To identify a crystal with an elastic constant C33 of 141.64 GPa (tolerance 10.00 GPa) among 13 crystals of space group R-3c that contain oxygen, PBEsol calculations were run in Quantum ESPRESSO 7.5 for one candidate at a time. Previously calculated values of the mean nearest-neighbour distance for the candidates are summarised below.

```
candidate  mean nearest-neighbour distance (Å)
CaGeO3                                    1.83
CaSiO3                                    1.73
MgCO3                                     1.45
In2O3                                     2.13
ZnCO3                                     1.45
LaAlO3                                    2.02
CaCO3                                     1.50
Al2O3                                     1.86
LiNO3                                     1.43
AlInO3                                    1.94
MgSiO3                                    1.69
Ga2O3                                     1.93
CdCO3                                     1.49
```

The choice was guided by earlier results for crystals of space group R-3c that contain oxygen, in which a larger mean nearest-neighbour distance mostly went with a higher elastic constant C33.

1. A first calculation for In2O3 yielded an elastic constant C33 of 210.21 GPa.
2. The next candidate, LaAlO3, was chosen for its smaller mean nearest-neighbour distance of 2.02 Å, because the previous value was too high. It gave 405.73 GPa.
3. The result of LaAlO3 did not follow the expected trend and moved away from the target. This indicated that the mean nearest-neighbour distance did not account for everything, and the search proceeded. As the last result was too high, the search moved to a smaller mean nearest-neighbour distance and took CaCO3 (1.50 Å), giving 86.52 GPa.
4. The result was too low, so a crystal with a larger mean nearest-neighbour distance was chosen next: MgSiO3, with a mean nearest-neighbour distance of 1.69 Å. It gave 147.61 GPa.

This crystal met the requirement, and the search ended after four runs.